The task is to find, among 13 crystals that contain hafnium, a crystal with a band gap of 3.25 eV. The tolerance is 0.10 eV. The calculations use PBEsol in ABINIT 10.8.3, one candidate at a time.

For each candidate, earlier calculations provide the formation energy. The table collects these values.

```json
[
  {"candidate": "HfTi (R-3m)", "formation energy (eV/atom)": 0.1137},
  {"candidate": "HfNbN2 (P-6m2)", "formation energy (eV/atom)": -1.6041},
  {"candidate": "BaSrHfPbO6 (Pmmm)", "formation energy (eV/atom)": -2.5578},
  {"candidate": "Ca3HfSnO7 (I4mm)", "formation energy (eV/atom)": -2.7780},
  {"candidate": "BaZrHfPbO6 (Pmmm)", "formation energy (eV/atom)": -2.9711},
  {"candidate": "NaLaHf2O6 (Pmm2)", "formation energy (eV/atom)": -3.3098},
  {"candidate": "Mg4HfSiO8 (F-43m)", "formation energy (eV/atom)": -2.9214},
  {"candidate": "HfNbAlC (P-3m1)", "formation energy (eV/atom)": -0.6568},
  {"candidate": "Zr2HfNbO8 (Pmm2)", "formation energy (eV/atom)": -3.2452},
  {"candidate": "HfTiTaNbB8 (Pmmm)", "formation energy (eV/atom)": -0.9349},
  {"candidate": "HfN (zinc blende)", "formation energy (eV/atom)": -1.6111},
  {"candidate": "ZrHfTiSnO8 (P2)", "formation energy (eV/atom)": -2.9389},
  {"candidate": "HfSnO4 (C2/m)", "formation energy (eV/atom)": -2.5989}
]
```

For crystals that contain hafnium, earlier results link formation energy and band gap. When the formation energy is higher, the band gap is mostly smaller. This guides the search.

The search begins with Mg4HfSiO8, which gives 4.31 eV.

The value lies above the target. So the next candidate should have a higher formation energy. We take HfSnO4, whose formation energy is -2.5989 eV/atom. The result is 3.31 eV.

The value meets the target of 3.25 eV. The search ends with this crystal.